This search concerns Rb2AgPdF6 (I4/mmm). We want the strain along [001] under uniaxial stress at which its volume per atom is 16.298 Å³, within 0.010 Å³. All runs use r2SCAN in the unnamed code. You can run the calculation at -3, -2, -1 and 0 %, but at no other setting.

First we calculate at 0 %. This gives 16.419 Å³. The value so far is too high. Since stretching a crystal usually gives it more volume, we move to -2 %. It gives 16.295 Å³. We are close enough to 16.298 Å³ now, so we stop. In total we made two runs.